Among 9 films with (010) faces that contain ruthenium, we are looking for a surface energy of 2.45 J/m², within 0.06 J/m², calculating one candidate after another with PBE in VASP 6.6.1. From previous calculations we know the mean nearest-neighbour distance for every candidate. Here they are:

<table>
<tr><th>candidate</th><th>crystal structure</th><th>film</th><th>mean nearest-neighbour distance (Å)</th></tr>
<tr><td>VRuO4(010)</td><td>Cmmm</td><td>6.7 Å</td><td>1.845</td></tr>
<tr><td>RhRu3(010)</td><td>Pmmn</td><td>8.6 Å</td><td>2.605</td></tr>
<tr><td>MnRuP2(010)</td><td>Pmc2_1</td><td>6.1 Å</td><td>2.238</td></tr>
<tr><td>NiRuSi2(010)</td><td>Pmn2_1</td><td>10.9 Å</td><td>2.336</td></tr>
<tr><td>Ru2AsP(010)</td><td>Pmc2_1</td><td>13.0 Å</td><td>2.293</td></tr>
<tr><td>Zr3Ru2WSi3(010)</td><td>Amm2</td><td>17.8 Å</td><td>2.579</td></tr>
<tr><td>RuP4(010)</td><td>P-1</td><td>13.2 Å</td><td>2.233</td></tr>
<tr><td>TaNb3Ru4(010)</td><td>Cmmm</td><td>6.0 Å</td><td>2.620</td></tr>
<tr><td>RuAs4(010)</td><td>P2_1/c</td><td>10.2 Å</td><td>2.443</td></tr>
</table>

For films with (010) faces that contain ruthenium, past results suggest that a higher surface energy usually comes with a larger mean nearest-neighbour distance. We pick candidates with that in mind.

Our first calculation, for Ru2AsP(010), gives 1.86 J/m².

To bring the value up to the target, we chose a crystal with a larger mean nearest-neighbour distance, namely RuAs4(010) at 2.443 Å. The result is 1.09 J/m².

With RuAs4(010), the value went the wrong way. So the mean nearest-neighbour distance is only part of the picture, and we continue. Since we fell short, the next candidate is RhRu3(010), whose mean nearest-neighbour distance is larger at 2.605 Å. It comes out at 2.49 J/m².

This crystal meets the target of 2.45 J/m², which completes the search.